The task is to find the biaxial strain in the (001) plane at which the density of AgO (P4_2/mmc) reaches 7.115 g/cm³, within 0.008 g/cm³. We answer this with PBEsol calculations in VASP. Runs can only be done at the following settings: -0.75, 0, +0.75 and +1.5 %.

The first setting is +0.75 %, which gives 7.163 g/cm³. The result so far is too high. Since stretching a crystal usually lowers its density, the next run uses +1.5 %, which gives 7.111 g/cm³. This value is close enough to the target, and we stop after two runs.